## Which of the crystals of three elements reaches the wanted density

We search 13 crystals of three elements for a density of 6.20 g/cm³ within 0.30 g/cm³, running PBE+D2 in Quantum ESPRESSO for one candidate after another. For all candidates, the mean atomic mass is known in advance:

```
candidate  structure  mean atomic mass (u)
Li7AgO4        P-43m                  18.4
CdSnAs2         R-3m                  95.2
Co2PI          P-6m2                  68.9
InAlN2           R3m                  42.5
AlIn3N4        P-43m                  53.4
MoTeS            R3m                  85.2
CdSnAs2        I-42d                  95.2
Co2AgPd        P-6m2                  83.0
Si4GeC3        P-43m                  27.6
SrGeN2        P4/nmm                  47.1
GeSnS2          R-3m                  63.9
InNiPd2        F-43m                  96.6
ZnSiN2           R3m                  30.4
```

Earlier results for crystals of three elements show that those with a higher mean atomic mass mostly have a higher density. This guides the choice of the next candidate. We start with Co2PI. Its density comes out as 7.43 g/cm³. That is too high, so a crystal with a lower mean atomic mass comes next: AlIn3N4, with a mean atomic mass of 53.4 u. It gives 6.23 g/cm³. This is the crystal the search was looking for.